This section determines the pressure at which Ge2SnTe3 (I4/mmm) attains a mean nearest-neighbour distance of 2.90 Å, with a tolerance of 0.01 Å. All runs use PET-OMat-S in UPET 0.3.1. The available runs are limited to 0, 1.5, 3, 4.5 and 6 GPa.

The search starts at 0 GPa, where the value is 2.98 Å. The value so far is too high. It is known that pressure usually brings the atoms closer together. The next setting is therefore 3 GPa, on the side this points to. It gives 2.94 Å. The last two runs define a straight line. It meets the target at roughly 6.0 GPa, so the next run is at 6 GPa. The value is 2.90 Å. With 2.90 Å, the run at 6 GPa satisfies the target of 2.90 Å.